Goal: find which of 14 crystals of four elements has a mean nearest-neighbour distance of 2.395 Å, within 0.040 Å. We calculate the mean nearest-neighbour distance one candidate at a time with PBE in VASP 6.6.1.

The mean atomic mass of each candidate is already known:

| candidate | mean atomic mass (u) |
|---|---|
| CaIn2SbP (P6_3mc) | 84.49 |
| Cu3Ag3AsN (Pmmm) | 75.40 |
| Pt2Te2SeS (Pm) | 126.07 |
| MoTeSO9 (Amm2) | 33.30 |
| ScTaRu2Si2 (Pmn2_1) | 80.70 |
| Mg3ZnCdO5 (Cm) | 33.07 |
| Sr2HfPbO6 (I4/m) | 65.69 |
| ZrTiNi2O6 (R3) | 35.25 |
| Sc3GaInN5 (Cm) | 38.94 |
| V2NiPtSi4 (Pm) | 58.50 |
| Y2InPdSi4 (P4/mmm) | 63.92 |
| Ta2WSi4Ge (Pmm2) | 91.34 |
| SiGe4SnN8 (Pm) | 39.24 |
| ZrHf2TiO8 (P2/m) | 52.01 |

Among crystals of four elements, a higher mean atomic mass mostly goes with a larger mean nearest-neighbour distance in earlier results. We use that to guide the choice.

1. Y2InPdSi4 goes first and gives 2.914 Å.
2. Since the value exceeds the target, the next candidate is MoTeSO9, whose mean atomic mass is lower at 33.30 u. Its result is 1.707 Å.
3. Drawing a straight line through the two latest points suggests a mean atomic mass near 50.75 u. So next is ZrHf2TiO8 (52.01 u): 2.046 Å.
4. That falls short. Trying a higher mean atomic mass with V2NiPtSi4 (58.50 u) gives 2.383 Å.

That matches 2.395 Å within the tolerance, so this is our crystal.